Which of 15 crystals of space group Imm2 that contain phosphorus has a bulk modulus of 166 GPa, within 5 GPa? Calculations with PET-OMat-S in UPET 0.3.1, one candidate at a time, can find out.

Each candidate's formation energy has been calculated before, and the values are listed below.

| candidate | formation energy (eV/atom) |
|---|---|
| Ga3Sb2P | −0.199 |
| Ga3As2P | −0.357 |
| Ga3BiSbP | −0.096 |
| Nb3AsP2 | −0.869 |
| TaNbAsP | −0.767 |
| Ta2AsP | −0.715 |
| Al2InAsP2 | −0.455 |
| Ga3AsP2 | −0.387 |
| B3SbAsP | 0.083 |
| Al4In4Bi4AsP3 | −0.086 |
| Al2GaSbP2 | −0.373 |
| NbVP2 | −0.867 |
| In7As2P5 | −0.228 |
| Ga3SbAsP | −0.251 |
| Al2GaP2N | −0.513 |

For crystals of space group Imm2 that contain phosphorus, earlier calculations suggest that the bulk modulus is mostly lower when the formation energy is higher. The choice of candidates follows that trend.

The search starts with In7As2P5, which gives 55 GPa.

To bring the value up, a crystal with a lower formation energy is chosen: NbVP2, at −0.867 eV/atom. It gives 166 GPa.

This crystal fits, and the search ends here.